Calculations with LDA in the unnamed plane-wave code are used to find the thickness of a film with (110) faces at which the surface energy of RuSi (CsCl type) equals 2.045 J/m² to within 0.006 J/m². The available settings are limited to 6.1, 8.2, 10.2 and 12.3 Å, and no runs are possible in between.

The initial calculation is made at 6.1 Å and returns 2.084 J/m².

With 8.2 Å, the next run gives 2.043 J/m². This follows from the first run, which used the outermost setting and returned a value that was too high, so only one side of the range was left to search. This agrees with the target within tolerance, which ends the search.